Search for a target change in volume per atom among point defects in crystals that contain oxygen

Calculations with SevenNet-l3i5 in SevenNet are used to find, among 15 point defects in crystals that contain oxygen, one whose change in volume per atom equals 3.655 % within 0.300 %. One candidate is calculated at a time.

Each candidate's distance to the site's neighbours has already been calculated. The values are given in the table below.

```json
[
  {"candidate": "SrZrO3", "crystal structure": "cubic perovskite", "defect": "Ta-doped, cell of 40 atoms", "mean distance to neighbours (Å)": 2.019},
  {"candidate": "La2O3", "crystal structure": "P6/mmm", "defect": "N-doped, +2% biaxial strain in the (0001) plane, cell of 30 atoms", "mean distance to neighbours (Å)": 2.462},
  {"candidate": "MgZn3Cd4O8", "crystal structure": "Pm", "defect": "25% Ga", "mean distance to neighbours (Å)": 1.937},
  {"candidate": "SiGeSn2O8", "crystal structure": "Cmmm", "defect": "In-doped, cell of 48 atoms", "mean distance to neighbours (Å)": 2.139},
  {"candidate": "Ba2IrO4", "crystal structure": "I4/mmm", "defect": "Se-doped, cell of 35 atoms", "mean distance to neighbours (Å)": 2.462},
  {"candidate": "TiV3O8", "crystal structure": "P2/m", "defect": "12.5% P", "mean distance to neighbours (Å)": 2.274},
  {"candidate": "Zn2Al3GaO8", "crystal structure": "R-3m", "defect": "Mg-doped, cell of 28 atoms", "mean distance to neighbours (Å)": 1.975},
  {"candidate": "MgZnSn2O6", "crystal structure": "R3", "defect": "Cu-doped, cell of 40 atoms", "mean distance to neighbours (Å)": 2.066},
  {"candidate": "Ti5VO10", "crystal structure": "Amm2", "defect": "5% N", "mean distance to neighbours (Å)": 1.979},
  {"candidate": "WO3", "crystal structure": "P6/mmm", "defect": "11.1% Ta", "mean distance to neighbours (Å)": 1.977},
  {"candidate": "Ga2CO", "crystal structure": "R3m", "defect": "F-doped, cell of 28 atoms", "mean distance to neighbours (Å)": 2.338},
  {"candidate": "MgZnCdO3", "crystal structure": "P-3m1", "defect": "12.5% Ga", "mean distance to neighbours (Å)": 2.079},
  {"candidate": "ReWO6", "crystal structure": "P4/mmm", "defect": "N-doped, cell of 32 atoms", "mean distance to neighbours (Å)": 1.830},
  {"candidate": "La3YO6", "crystal structure": "P3m1", "defect": "As-doped, cell of 30 atoms", "mean distance to neighbours (Å)": 2.808},
  {"candidate": "CuPb2TeO6", "crystal structure": "I4/m", "defect": "F-doped, cell of 50 atoms", "mean distance to neighbours (Å)": 2.259}
]
```

Among point defects in crystals that contain oxygen, a larger distance to the site's neighbours has mostly gone with a larger change in volume per atom in earlier results, and the search uses this as a guide. The first calculation, for TiV3O8 with 12.5% P, yields 15.084 %. As the result exceeds the target, the next candidate should have a smaller distance to the site's neighbours. N-doped ReWO6, with 1.830 Å, yields 0.274 %. The straight line through the two most recent results reaches the target at a distance to the site's neighbours of about 1.931 Å. MgZn3Cd4O8 with 25% Ga, whose distance to the site's neighbours of 1.937 Å is nearest, yields −3.566 %. Contrary to the tendency assumed, MgZn3Cd4O8 with 25% Ga gives a result further from the target. Other factors besides the distance to the site's neighbours evidently play a part. Since the result is below target, F-doped CuPb2TeO6 is chosen for its larger distance to the site's neighbours of 2.259 Å. It gives 3.856 %. This value lies within the tolerance, which identifies the crystal sought. The search stops after four runs.